Using PBEsol in GPAW, we searched among 13 crystals that contain tin for one whose band gap is 2.47 eV, allowing a deviation of 0.10 eV, and calculated the candidates one by one.

As a starting point, the formation energy of each candidate, obtained in earlier calculations, is given in the table below.

```
candidate          formation energy (eV/atom)
LaRhSn3 (I4mm)                         -0.701
Hf2SiSnO8 (Imm2)                       -2.759
SiSn6O8 (P6_3mc)                       -1.609
Ge3SnO8 (Cmmm)                         -1.731
GeSnO4 (I-4)                           -1.493
Cu2SnO4 (I-42m)                        -0.792
NbVSn2O8 (Immm)                        -2.130
Cs2SnI3Br3 (Fmm2)                      -1.282
In3Pt3Sn2 (Pm)                         -0.353
Ge5Sn3 (Cm)                             0.087
WSnTeSe3 (C2/m)                        -0.228
Zr2SiSnO8 (Imm2)                       -2.744
Sn5PbC6 (P3m1)                          0.861
```

The selection was guided by the trend seen earlier for crystals that contain tin, in which a higher formation energy mostly comes with a smaller band gap. A first calculation, for SiSn6O8, yielded a band gap of 1.63 eV. Since the value lay below the target, the next candidate was NbVSn2O8, which has a lower formation energy of -2.130 eV/atom, and its calculation returned 0.00 eV. Against our expectation, NbVSn2O8 took us further from the target, which shows that the formation energy is not the only factor involved. The search went on nonetheless. As that fell short of the target, Hf2SiSnO8 followed, a crystal with a lower formation energy (-2.759 eV/atom), and it gave 2.52 eV. With this result the sought crystal had been found, and no further candidates were examined.